At which pressure does the lattice parameter a of VAlO4 (P-42_1m) reach 4.476 Å, within 0.003 Å? Calculations with PBEsol in VASP 6.6.1 answer this. Calculations are available only at 0, 4, 8, 12 and 16 GPa.

The first run, at 8 GPa, gives 4.493 Å. So far the value was too high. The search moved to 16 GPa because pressure usually shortens the lattice parameters. This run gave 4.462 Å. A linear estimate from the last two runs puts the target near 12.4 GPa. The closest setting is 12 GPa, which gives 4.477 Å. The result lies within the tolerance. No further runs were needed.